Our aim is a crystal with a substitution energy of 3.306 eV, within 0.200 eV, among 12 tin-doped crystals. We calculate candidates one after the other with PBEsol in Quantum ESPRESSO. The following table collects the distance to the site's neighbours of the candidates from earlier calculations.

```
candidate  crystal structure                                                              defect  mean distance to neighbours (Å)
AlGeP                   P3m1                                          Sn-doped, cell of 24 atoms                           2.5624
ScGa2InO6                 R3                                          Sn-doped, cell of 40 atoms                           2.1433
Cr2O3                   R-3c                                          Sn-doped, cell of 40 atoms                           2.0709
Al2InAs3                P3m1  Sn-doped, −1% biaxial strain in the (0001) plane, cell of 24 atoms                           2.6422
AlGaIn2O6                 R3                                          Sn-doped, cell of 40 atoms                           2.0857
BiSb3                    R3m                                          Sn-doped, cell of 28 atoms                           3.0975
AlGa2InO6                 R3                                          Sn-doped, cell of 40 atoms                           2.1676
RuBiO3                   R3c                                          Sn-doped, cell of 30 atoms                           2.2931
VMnCuO4                 Cmcm                                          Sn-doped, cell of 28 atoms                           1.9708
GaN                 wurtzite                                          Sn-doped, cell of 36 atoms                           2.0858
TiN                rock salt                                          Sn-doped, cell of 32 atoms                           2.1434
AlGaIn2N4                I-4                                          Sn-doped, cell of 32 atoms                           2.1177
```

Among tin-doped crystals, a larger distance to the site's neighbours mostly goes with a lower substitution energy, according to earlier results. The search uses this to pick candidates. For Sn-doped BiSb3, the first candidate, we get −0.064 eV. To bring the value up, we take Sn-doped AlGeP, a crystal with a smaller distance to the site's neighbours of 2.5624 Å. The result is 0.522 eV. The last value lies below the target, so the next candidate needs a smaller distance to the site's neighbours. We choose Sn-doped AlGaIn2O6 (2.0857 Å), which gives 1.727 eV. The result is too low, so we move to a crystal with a smaller distance to the site's neighbours: Sn-doped VMnCuO4, with 1.9708 Å. It gives 3.898 eV. By linear estimate from the last two results, the target lies near a distance to the site's neighbours of 2.0021 Å. The closest remaining candidate, Sn-doped Cr2O3 at 2.0709 Å, gives 3.180 eV. With 3.180 eV, Sn-doped Cr2O3 reaches the target of 3.306 eV. The search takes five runs.